The question to be answered is which of 12 crystals of space group C222 has a Young's modulus of 82 GPa, within 2 GPa. The Young's modulus is calculated for one candidate at a time with Stillinger-Weber in LAMMPS.

For each candidate, the volume per atom has been calculated previously. These values are collected in the table.

```
candidate     volume per atom (Å³)
Hg6Te4SeS                   31.178
Cd6TeSeS4                   26.711
CdHg2Se3                    27.992
Zn5Te2SeS2                  23.960
CdHg2S3                     25.033
Zn3Te2Se                    26.461
Zn3Te2S                     25.454
ZnCdHgSe3                   26.079
Zn5TeSeS3                   22.119
Zn6Te4SeS                   25.987
ZnCd3HgTe4Se                31.455
CdHg2Te3                    33.792
```

Earlier results for crystals of space group C222 show that those with a larger volume per atom mostly have a lower Young's modulus. This is used to guide the choice of the next candidate. The first candidate is CdHg2S3, and its Young's modulus is found to be 77 GPa. This is too low, so a crystal with a smaller volume per atom is taken next: Zn5Te2SeS2, whose volume per atom is 23.960 Å³. It gives 82 GPa. The crystal sought has thus been found, after two runs.